Searching crystals that contain tungsten for a target effective hole mass

This search looks among 9 crystals that contain tungsten for one whose effective hole mass equals 0.65 mₑ, within 0.02 mₑ. Candidates are calculated one after the other with PBE+D3(BJ) in GPAW 26.7.0. Earlier calculations provide the minimum direct gap for every candidate, as shown in the following table.

| candidate | structure | minimum direct gap (eV) |
|---|---|---|
| W4SeS7 | Pm | 1.363 |
| WMoTeSe3 | P2/m | 0.995 |
| Cu2WSe2S2 | Cmm2 | 1.494 |
| W2TeSe3 | P2_1/m | 0.990 |
| W3MoTe3Se4S | Pm | 0.811 |
| WMo3S8 | Pm | 1.177 |
| W2Se3S | P2/m | 1.139 |
| W4SeS7 | P3m1 | 1.377 |
| NbReWS6 | Cm | 1.005 |

In earlier results for crystals that contain tungsten, the effective hole mass mostly falls as the minimum direct gap rises, so that a larger minimum direct gap goes with a smaller effective hole mass. The candidates are chosen accordingly.

The first calculation is for WMo3S8. Its effective hole mass comes out as 0.68 mₑ.

The last result exceeds the target, so W4SeS7 (Pm) is calculated next, with a larger minimum direct gap of 1.363 eV. It gives 0.66 mₑ.

That meets the target of 0.65 mₑ within the tolerance, and the search stops after two runs.